We now ask which of 10 crystals with the zinc-blende structure has a band gap of 5.7 eV, within 0.2 eV, calculating the band gap for one candidate at a time with G0W0@PBEsol in VASP. The crystal structures used here had been relaxed beforehand with PBEsol. As a guide, the following table gives the known mean atomic mass of each candidate.

| candidate | mean atomic mass (u) |
|---|---|
| MgO | 20.2 |
| BSb | 66.3 |
| BN | 12.4 |
| AlN | 20.5 |
| BaO | 76.7 |
| TiGe | 60.2 |
| CdSe | 95.7 |
| MgS | 28.2 |
| TiC | 29.9 |
| GaN | 41.9 |

Earlier results for crystals with the zinc-blende structure show that those with a higher mean atomic mass mostly have a smaller band gap, and this guides our choice among the candidates. We start with GaN, whose band gap comes out as 2.9 eV. As the last result is too low, we pick BN, whose mean atomic mass of 12.4 u is lower, and find 6.1 eV. A straight line through the last two results puts the target at a mean atomic mass of about 16.1 u. Of the crystals left, MgO comes nearest, with 20.2 u, and it gives 5.8 eV. For MgO we obtain 5.8 eV, which meets the target of 5.7 eV, and we stop after three runs.